At which biaxial strain in the (001) plane does the mean nearest-neighbour distance of C (diamond) reach 1.520 Å, within 0.001 Å? PBEsol calculations in VASP 6.6.1 answer this. The answer is limited to the computed settings, which are -2.25, -1.5, -0.75 and 0 %.

A first calculation at 0 % yields 1.540 Å.

The value so far is too high. Since stretching a crystal usually moves its atoms apart, the next run uses -1.5 %, which gives 1.527 Å.

A straight line through the last two runs reaches the target at about -2.31 %. The nearest available setting, -2.25 %, gives 1.520 Å.

The result lies within the tolerance, and the search stops here.

In the following table, the runs are listed in the order in which they were carried out.

<table>
<tr><th>strain (%)</th><th>mean nearest-neighbour distance (Å)</th></tr>
<tr><td>0</td><td>1.540</td></tr>
<tr><td>-1.5</td><td>1.527</td></tr>
<tr><td>-2.25</td><td>1.520</td></tr>
</table>